Which of 10 crystals of three elements reaches a minimum direct gap of 2.21 eV, within 0.20 eV? r2SCAN calculations in the unnamed plane-wave code test one candidate at a time. The mean nearest-neighbour distance of every candidate is known from earlier calculations and listed below.

| candidate | structure | mean nearest-neighbour distance (Å) |
|---|---|---|
| Li4HN | I4_1/a | 1.940 |
| YNbO4 | C2/c | 1.952 |
| Ca2MgO3 | P-3m1 | 2.284 |
| MgSiO3 | C2/m | 1.695 |
| In4Se3S3 | R32 | 2.636 |
| HfSnO4 | P-42_1m | 2.068 |
| Th2SeN2 | I4/mmm | 2.558 |
| SnSiO4 | F-43m | 1.657 |
| Cd2TeS | P3m1 | 2.622 |
| Cd2SnS3 | P-3m1 | 2.767 |

Among crystals of three elements, those whose mean nearest-neighbour distance is larger have mostly shown a smaller minimum direct gap in earlier results. The search uses this as a guide.

The search starts with In4Se3S3, which gives 0.27 eV.

The result is too low. Next comes Ca2MgO3, whose mean nearest-neighbour distance is smaller (2.284 Å). It gives 5.18 eV.

A straight line through the two latest results reaches the target at a mean nearest-neighbour distance of about 2.497 Å. Next is Th2SeN2, the closest left at 2.558 Å, giving 2.28 eV.

This is the crystal that was wanted, and the search ends.